Which of 17 crystals of space group Cm that contain arsenic has a mean nearest-neighbour distance of 2.49 Å, within 0.01 Å, is examined here with r2SCAN in VASP, the mean nearest-neighbour distance being calculated for one candidate at a time. For all candidates the mean atomic mass is available beforehand, as given below.

| candidate | mean atomic mass (u) |
|---|---|
| Ta2AsP | 116.9 |
| Ga2InSb2As | 95.5 |
| Al5GaAs2P4 | 39.9 |
| Al6SbAs2P3 | 43.9 |
| Ga6AsP5 | 54.0 |
| Al2GaIn2SbAs4 | 77.5 |
| Al5GaSb2As4 | 62.3 |
| Ga5In3As8 | 80.8 |
| B2AsP | 31.9 |
| Al4Ga2AsP5 | 39.8 |
| AlGa3InAs3P2 | 63.8 |
| Ga2In2SbAs3 | 89.5 |
| Al3In2SbAs4 | 73.2 |
| AlGa3As2P2 | 56.0 |
| In5SbAs3P | 95.2 |
| GaIn4BAs6 | 82.4 |
| Ga5InAs5P | 72.4 |

For crystals of space group Cm that contain arsenic, it is known from earlier results that the mean nearest-neighbour distance is mostly larger where the mean atomic mass is higher. This relation served as a guide in the search. For Al5GaAs2P4, the first crystal calculated, the mean nearest-neighbour distance comes out as 2.38 Å. The value is too low, and AlGa3As2P2, having a higher mean atomic mass of 56.0 u, is therefore examined. It gives 2.39 Å. This result is too low, so a crystal with a higher mean atomic mass is taken next: Ga5InAs5P, with a mean atomic mass of 72.4 u. It gives 2.44 Å. A straight-line estimate through the latest two results gives a mean atomic mass of about 88.8 u. Of the candidates not yet calculated, Ga2In2SbAs3 lies nearest, at 89.5 u, and yields 2.55 Å. Linear estimation based on the previous two results points to a mean atomic mass of about 80.2 u. Accordingly, Ga5In3As8, with 80.8 u, is calculated next, giving 2.49 Å. The target of 2.49 Å is reached within the tolerance, and the search was completed after five runs with this crystal.